# On the dependence of the minimum direct gap of Mg2ZnO3 (P-3m1) on biaxial strain in the (0001) plane

This section determines the biaxial strain in the (0001) plane at which Mg2ZnO3 (P-3m1) attains a minimum direct gap of 3.57 eV, within 0.01 eV, using PBE calculations carried out in FLEUR. For the structures themselves, a prior relaxation with LDA was used. Calculations are available at -1.2, 0, +1.2 and +2.4 % and at no other settings.

We begin at 0 %, where the calculation yields 3.49 eV. Too low as it stands, the result leaves open which direction to take, so a second calculation follows at +1.2 %. It yields 3.40 eV. A linear estimate from the last two results puts the target near −1.1 %. The closest setting that can be used is −1.2 %, where the result is 3.57 eV. The target of 3.57 eV is thereby met within the tolerance, after three runs in all.